The target is a lattice parameter a of 4.9198 Å for Si (I4/mmm), within 0.1000 Å. The setting to vary is share of Si replaced by C. Each run uses LDA in VASP. The settings at which a calculation may be performed are restricted to 0, 25, 75 and 100 %.

At 100 %, the first run yields 4.3365 Å. An end setting was tried first, and the value was too low. The remaining settings all lie on one side of it. Next comes 75 %, which gives 4.9013 Å. The value is close enough to the target. No further runs are needed.